The aim is to find the pressure that brings the volume per atom of Ge5Sn (Cm) to 24.64 Å³, to within 0.04 Å³. Calculations use PBEsol in GPAW 26.7.0. We can run at 0, 0.5, 1, 1.5 and 2 GPa only.

At 0 GPa, the first result is 24.72 Å³.

The value so far is too high. Since pressure lowers the volume per atom, the next run uses 0.5 GPa, which gives 24.52 Å³. Among the available settings, none meets 24.64 Å³ within the tolerance. The two neighbours 0 GPa and 0.5 GPa enclose it, with 0 GPa closest at 24.72 Å³. Linear interpolation between their results gives about 0.20 GPa.